# Search for a target Young's modulus among crystals that contain arsenic

This search aims to identify, among 12 crystals that contain arsenic, one whose Young's modulus equals 86.6 GPa within 4.0 GPa. The Young's modulus of each candidate is computed individually with SevenNet-l3i5 in SevenNet.

The following table gives, for each candidate, the formation energy taken from earlier calculations.

<table>
<tr><th>candidate</th><th>structure</th><th>formation energy (eV/atom)</th></tr>
<tr><td>TaPb2AsS6</td><td>C2/m</td><td>-0.48</td></tr>
<tr><td>Zr3As4</td><td>I-43d</td><td>-0.92</td></tr>
<tr><td>Al2Ga2InSbAs4</td><td>Cm</td><td>-0.32</td></tr>
<tr><td>Ga7Sb2As5</td><td>R3m</td><td>-0.27</td></tr>
<tr><td>Al3As3N8</td><td>Pm</td><td>-0.31</td></tr>
<tr><td>Zn4SiGe3As8</td><td>C2</td><td>-0.15</td></tr>
<tr><td>MgBePb2As4</td><td>I-4</td><td>-0.09</td></tr>
<tr><td>GaBSbAs</td><td>R3m</td><td>0.10</td></tr>
<tr><td>Al8As3P5</td><td>Pm</td><td>-0.58</td></tr>
<tr><td>MgSiAs2</td><td>Pna2_1</td><td>-0.32</td></tr>
<tr><td>YAsO4</td><td>I4_1/amd</td><td>-2.36</td></tr>
<tr><td>Li6NbAsO8</td><td>P2</td><td>-2.07</td></tr>
</table>

In earlier results for crystals that contain arsenic, the formation energies and Young's moduli mostly move in opposite directions: a higher formation energy goes with a lower Young's modulus. The search draws on this.

The first calculation concerns Li6NbAsO8. Its Young's modulus comes out at 123.8 GPa. The result lies above the target. Moving to a higher formation energy, the next candidate is Zr3As4 (-0.92 eV/atom), which gives 112.2 GPa. Since the value exceeds the target, the next candidate should have a higher formation energy. The calculation for TaPb2AsS6, whose formation energy is -0.48 eV/atom, gives 44.0 GPa. A linear estimate through the last two points indicates a formation energy of about -0.75 eV/atom for the target. The remaining candidate nearest to this is Al8As3P5, at -0.58 eV/atom, which gives 96.5 GPa. The search is concluded without a match. On the basis of the results so far and the rule guiding the search, the desired crystal should have a formation energy between -0.58 eV/atom and -0.48 eV/atom, yet none of the untried candidates falls within that interval. The closest result was that of Al8As3P5, at 96.5 GPa.